### Setting the biaxial strain in the (100) plane to obtain a target mean nearest-neighbour distance for TaNbV2O10 (Pm)

The task is to find the biaxial strain in the (100) plane at which TaNbV2O10 (Pm) has a mean nearest-neighbour distance of 1.7493 Å, to within 0.0020 Å, using calculations with r2SCAN in the unnamed plane-wave code. The set of possible settings is fixed: runs can be made at -2.4, -1.2, 0, +1.2 and +2.4 %, but not at any other value.

A first run at 0 % gives a value of 1.7679 Å. Our current result is too high, and we know that stretching a crystal usually moves its atoms apart. This tells us which side of the range to search, and the next run, with -1.2 %, gives 1.7584 Å. A linear estimate from the last two runs puts the target at roughly -2.3 %. The nearest setting available is -2.4 %, which gives 1.7497 Å. That is close enough to the target of 1.7493 Å, and the search stops after three runs.